The task is to find the share of Si replaced by Ti at which SiO2 (P6_3/mmc) has a mean nearest-neighbour distance of 1.6075 Å, within 0.0080 Å. The calculations are carried out with PBEsol in Quantum ESPRESSO 7.5. Calculations can only be run at the following settings: 0, 25, 50, 75 and 100 %.

The first run, at 50 %, gives 1.6542 Å. This lies above the target, and one point alone does not tell us which way to move. At 0 % we obtain 1.6097 Å. As this falls within the tolerance, we stop the search, having made two runs in total.